One candidate at a time, r2SCAN calculations in the unnamed code give the maximum zone-centre phonon frequency without LO shift of 10 crystals of four elements, with the aim of reaching 235.15 cm⁻¹ within 20.00 cm⁻¹.

The table below collects the volume per atom of the candidates, as found in earlier calculations.

| candidate | structure | volume per atom (Å³) |
|---|---|---|
| YSc3AlN5 | R3m | 11.4 |
| Sc2TaNbO8 | P2 | 11.6 |
| GaIn2Sb2As | Imm2 | 30.7 |
| Li2ScInO4 | I-4m2 | 10.5 |
| Cd5TeSeS3 | R3m | 27.9 |
| In6SbAs4P | P3m1 | 29.1 |
| Al3InAsP3 | Pmm2 | 22.3 |
| ZrTiPb2O6 | Amm2 | 13.7 |
| CoCuAgSn | Pmmm | 14.8 |
| YSc3InN5 | Imm2 | 12.3 |

Since earlier results for crystals of four elements show that those with a larger volume per atom mostly have a lower maximum zone-centre phonon frequency without LO shift, the volume per atom of each candidate offered a guide to where its maximum zone-centre phonon frequency without LO shift would lie.

ZrTiPb2O6 is calculated first. Its maximum zone-centre phonon frequency without LO shift is 802.32 cm⁻¹. The result is too high. Turning to a larger volume per atom, the next candidate is GaIn2Sb2As (30.7 Å³), which gives 222.59 cm⁻¹. This matches the target of 235.15 cm⁻¹, so the search stops with this crystal.